Among 14 crystals that contain antimony, one with a volume per atom of 30.437 Å³, within 0.600 Å³, was sought. Candidates were calculated one after another with PBE, using VASP. The following table gives the known mean atomic mass of each candidate.

```
candidate             mean atomic mass (u)
AlB5Sb3N3 (Pm)                          41
Mn2SbP4 (Pnma)                          51
Sn5Sb (Cm)                             119
KSbO2 (R-3m)                            48
GaSb (Pmmn)                             96
Al5SbAs2P2 (R3m)                        47
PbBiSbO6 (P312)                         70
AlIn2TlSb4 (P-4m2)                     119
Ca2Mg4Bi3Sb (Cm)                        93
Al3In3Sb2AsP3 (Pmm2)                    70
GePbSb2TeSe4 (Cm)                      107
Ga2In2SbAs3 (Amm2)                      89
Al2SbP (F-43m)                          52
Cu7Ag2Sn2Sb (P3m1)                      85
```

In earlier results for crystals that contain antimony, those with a higher mean atomic mass tended to have a larger volume per atom. Candidates were chosen with this in mind.

First, KSbO2 was taken, giving a volume per atom of 17.055 Å³. To raise the value, GePbSb2TeSe4 was calculated next, its mean atomic mass being 107 u and thus higher. The result was 30.491 Å³. As this crystal met the target of 30.437 Å³, it was taken as the result of the search.